**Locating the share of Hg replaced by Zn that yields a desired volume per atom for HgS (zinc blende)**

The aim is a volume per atom of 20.694 Å³ (tolerance 0.300 Å³) for HgS (zinc blende), to be reached by varying the share of Hg replaced by Zn. Calculations use PBEsol in GPAW 26.7.0. The accessible settings are restricted to 0, 25, 50, 75 and 100 %.

The search begins at 50 %, with a result of 22.156 Å³. With the result above the target and only one point available, a run at 100 % tests the direction. It returns 19.193 Å³.

Drawing a straight line through the last two results points to about 75 %. The run at 75 %, closest to this, gives 20.639 Å³. This lies within the tolerance, and the search ends after three runs.